Question: at which biaxial strain in its plane does the band gap of PtS2 (single layer) reach 1.66 eV, within 0.02 eV? We answer it with calculations using PBE in GPAW 26.7.0. The available settings are 0, +1.2, +2.4 and +4.8 %. There are no runs at any other setting.

Starting point: 0 %, which gives 1.75 eV.

We started at one end of the settings and landed too high. So the search continues on the only side left, with +2.4 %, giving 1.58 eV.

A straight line through the last two runs reaches the target at about +1.3 %. The nearest available setting is +1.2 %, which gives 1.67 eV.

That meets the target of 1.66 eV within the tolerance, which ends the search.